### Crystals that contain strontium screened for a target linear thermal expansion coefficient at 300 K

Which of the 14 crystals that contain strontium reaches a linear thermal expansion coefficient at 300 K of 4.6 ×10⁻⁶/K, within 0.4 ×10⁻⁶/K? The candidates are calculated in turn with PBEsol, using Quantum ESPRESSO 7.5.

The table below lists the bulk modulus of every candidate, taken from earlier calculations.

```json
[
  {"candidate": "Sr3SbN", "structure": "Pm-3m", "bulk modulus (GPa)": 50.37},
  {"candidate": "SrMoO4", "structure": "I4_1/a", "bulk modulus (GPa)": 72.33},
  {"candidate": "SrCd3O4", "structure": "Pm-3m", "bulk modulus (GPa)": 126.10},
  {"candidate": "SrPb3Te4", "structure": "Pm-3m", "bulk modulus (GPa)": 42.74},
  {"candidate": "SrPb3Se4", "structure": "Pm-3m", "bulk modulus (GPa)": 51.26},
  {"candidate": "SrAl2Si2", "structure": "P-3m1", "bulk modulus (GPa)": 62.40},
  {"candidate": "SrCd2Sb2", "structure": "P-3m1", "bulk modulus (GPa)": 43.06},
  {"candidate": "Sr4SeS3", "structure": "Pm-3m", "bulk modulus (GPa)": 51.08},
  {"candidate": "BaSrCd4As4", "structure": "C2/m", "bulk modulus (GPa)": 52.38},
  {"candidate": "BaSr3S4", "structure": "Pm-3m", "bulk modulus (GPa)": 51.25},
  {"candidate": "SrB6", "structure": "Pm-3m", "bulk modulus (GPa)": 151.53},
  {"candidate": "SrIF", "structure": "P4/nmm", "bulk modulus (GPa)": 18.53},
  {"candidate": "SrPb3S4", "structure": "Pm-3m", "bulk modulus (GPa)": 58.85},
  {"candidate": "Sr2IN", "structure": "R-3m", "bulk modulus (GPa)": 46.87}
]
```

Since earlier results for crystals that contain strontium show that a higher bulk modulus mostly comes with a smaller linear thermal expansion coefficient at 300 K, the candidates are chosen with this in mind.

The search opens with BaSr3S4. Its linear thermal expansion coefficient at 300 K is 13.5 ×10⁻⁶/K.

The value is above the target, which points to a higher bulk modulus. Accordingly, SrCd3O4 (bulk modulus 126.10 GPa) is calculated and gives 16.4 ×10⁻⁶/K.

The result for SrCd3O4 moved away from the target, against the rule of thumb, so the bulk modulus is not all that counts. The search continues. Since the value lies above the target, SrB6 follows, with its higher bulk modulus of 151.53 GPa. It yields 4.7 ×10⁻⁶/K.

This crystal is therefore the one that was sought, and the search ends here.